Among 11 crystals of three elements, we seek a crystal whose effective electron mass equals 0.523 mₑ to within 0.010 mₑ. Candidates are calculated one after the other with LDA, using PySCF. The geometries on which these values rest were obtained by relaxation with r2SCAN+D3(BJ). The following table lists the candidates together with their minimum direct gap, taken from earlier calculations.

```
candidate          minimum direct gap (eV)
Sn3Se4S2 (P-3m1)                       0.8
As3PS6 (Pm)                            0.5
ScInSe3 (P3m1)                         1.1
Sn3Se2S4 (P-1)                         1.1
WSeS (P-3m1)                           1.7
WMoSe4 (P-6m2)                         1.2
WMoSe4 (Pmma)                          1.2
Sb2Te2Se (R3m)                         0.4
W4Se5S3 (P3m1)                         0.9
Pt4SeS7 (P3m1)                         0.7
Sb4Se3S3 (Pmc2_1)                      0.9
```

Among crystals of three elements, a larger minimum direct gap has mostly gone with a larger effective electron mass in earlier results, and the choice is made accordingly.

1. Starting with Sb2Te2Se, one obtains 0.097 mₑ.
2. Being below the target, the result points to a crystal with a larger minimum direct gap. For WMoSe4 (P-6m2), with 1.2 eV, the calculation gives 0.529 mₑ.

Since this crystal matches the target of 0.523 mₑ, the search concludes with it.